# Identification of a crystal with a target ionisation energy among films that contain cadmium

The question to be answered is which of 9 films that contain cadmium has an ionisation energy of 5.86 eV, within 0.05 eV. The ionisation energy is calculated for one candidate at a time with r2SCAN in VASP 6.6.1. Earlier calculations give the band gap of the candidates, which is tabulated below.

```
candidate          crystal structure    film  band gap (eV)
CdPbSeS(10-10)                P6_3mc  10.7 Å            1.8
ZnCd2Se2S(100)                 I-4m2   6.3 Å            2.0
Zn2Cd2HgS5(11-20)                R3m   6.0 Å            2.3
CdSeO4(100)                   Pmn2_1   9.9 Å            2.8
CdSb2(100)                    Pna2_1   5.7 Å            1.3
CdAg2SiTe4(100)                I-42m   9.4 Å            0.7
ZnCd2S3(100)                      C2  12.0 Å            2.2
Cd2TeSe(100)                  P4/nmm   8.3 Å            1.3
MgCd2Te2Se(010)                   Cm  11.2 Å            2.1
```

Among films that contain cadmium, a larger band gap has mostly been found to go with a higher ionisation energy. The choice of candidates is guided accordingly.

Zn2Cd2HgS5(11-20) is calculated first. The result is 6.24 eV. As the result is too high, MgCd2Te2Se(010) is taken next, its band gap of 2.1 eV being smaller. The calculation gives 5.87 eV. The search is concluded here, as this crystal gives the required value.